### Searching crystals that contain selenium for a set volume per atom

We searched 12 crystals that contain selenium for a volume per atom of 25.60 Å³ within 0.40 Å³, running revTPSS in VASP 6.6.1 on one candidate at a time.

Below is the mean atomic mass of each candidate, which was known before the search.

| candidate | mean atomic mass (u) |
|---|---|
| MgCdSe2 (P3m1) | 74 |
| Pb4TeSeS2 (P2/m) | 137 |
| CdSe (zinc blende) | 96 |
| NaLiSe (half-Heusler) | 36 |
| Ge4TeSe2S (P4/mmm) | 76 |
| Tl2CdSe2O6 (R-3m) | 70 |
| Sn4Se3S (P4/mmm) | 93 |
| Pb2TeSe (Cm) | 155 |
| CuSe (P6_3/mmc) | 71 |
| CdSe (rock salt) | 96 |
| Sr4SeS3 (Pm-3m) | 66 |
| Sn2SeS (P4/mmm) | 87 |

The choice was guided by earlier results for crystals that contain selenium: a higher mean atomic mass mostly went with a larger volume per atom.

We started with CdSe (zinc blende), which gave 29.12 Å³.

The value exceeded the target, so we moved to a lower mean atomic mass and took Tl2CdSe2O6 (70 u), which gave 17.11 Å³.

A linear estimate from the last two results gave a mean atomic mass of about 88 u. The closest remaining candidate was Sn2SeS (87 u), which gave 25.64 Å³.

That matched the target of 25.60 Å³, so the search stopped after three runs.